**The longitudinal speed of sound of GaBP2 (R3m) as a function of shear strain between [0001] and [1-100]**

For GaBP2 (R3m), we search for the shear strain between [0001] and [1-100] that gives a longitudinal speed of sound of 7.608 km/s within 0.001 km/s. The runs use PBEsol in Quantum ESPRESSO. Calculations are available only at 0, +1.8, +3.6 and +5.4 %.

A first run at +5.4 % yields 7.470 km/s. The search began at an end of the available settings. That result falls short of the target. The next candidate is +1.8 %, on the only side left. It yields 7.605 km/s. The last step went the right way but not far enough. The next run, at 0 %, gives 7.608 km/s. The tolerance is met, and the search ends here.